### Screening crystals that contain niobium for a target maximum zone-centre phonon frequency without LO shift

To find a crystal among 11 crystals that contain niobium whose maximum zone-centre phonon frequency without LO shift equals 609.6 cm⁻¹ within 10.0 cm⁻¹, we calculated the maximum zone-centre phonon frequency without LO shift candidate by candidate using PBEsol in the unnamed plane-wave code. The candidates and their mean nearest-neighbour distance, taken from earlier calculations, are summarised in the following table.

```
candidate          mean nearest-neighbour distance (Å)
ZrHfNb2N4 (I-4m2)                               2.2157
Ti2NbCN2 (P3m1)                                 2.1244
TaNb3N4 (P-6m2)                                 2.1910
ScNbO4 (P2_1)                                   1.9995
K2NbSbO6 (Pmm2)                                 2.1259
TaNbO4 (Cmmm)                                   2.0128
NbAlC (R3m)                                     2.0896
NbMo2 (CdI2 type)                               2.7386
TiNbCN (P4/mmm)                                 2.1541
MgNb2S4 (Pnnm)                                  2.4665
Lu3NbO7 (Pnma)                                  2.0607
```

Since earlier results for crystals that contain niobium show that a lower maximum zone-centre phonon frequency without LO shift is mostly found where the mean nearest-neighbour distance is larger, the search was directed accordingly.

For the first candidate, ScNbO4, we obtain a maximum zone-centre phonon frequency without LO shift of 785.0 cm⁻¹. This is above the target, so we turned to a crystal with a larger mean nearest-neighbour distance, namely ZrHfNb2N4 (2.2157 Å), which gives 565.1 cm⁻¹. A straight line through the last two results puts the target at a mean nearest-neighbour distance of about 2.1719 Å. Of the candidates left, TiNbCN comes nearest, with 2.1541 Å. It gives 606.0 cm⁻¹. The crystal thus meets the target of 609.6 cm⁻¹ within the tolerance and is the one the search was aimed at.